## A search over share of P replaced by S for the wanted distance to the site's neighbours of TaWMo2P4 (Amm2)

Which share of P replaced by S brings the distance to the site's neighbours of TaWMo2P4 (Amm2) to 2.475 Å? We accept anything within 0.002 Å. To find out, we run MACE-MPA-0 in MACE 0.3.16. The catch is that runs exist for 0, 8.33, 12.5 and 25 % and for nothing in between.

The search begins at 0 %, which gives 2.457 Å. At the extreme setting used first, the computed value is too low. The remaining settings lie on a single side, and 12.5 % is taken next. It gives 2.474 Å. This is close enough to 2.475 Å. We are done, after two runs.